## Finding the strain along [110] under uniaxial stress that brings La2Zr2O7 (Fd-3m) to a chosen volume per atom

At which strain along [110] under uniaxial stress does the volume per atom of La2Zr2O7 (Fd-3m) reach 14.236 Å³, within 0.010 Å³? Calculations with PET-MAD-S 1.6 in UPET 0.3.1 answer this. Each candidate setting must come from this list: -3, -2, -1 and 0 %.

A first calculation at 0 % yields 14.304 Å³.

The value so far is too high. Since stretching a crystal usually gives it more volume, the next run moves to -1 %, which gives 14.238 Å³.

This one is within the tolerance, and the search finishes.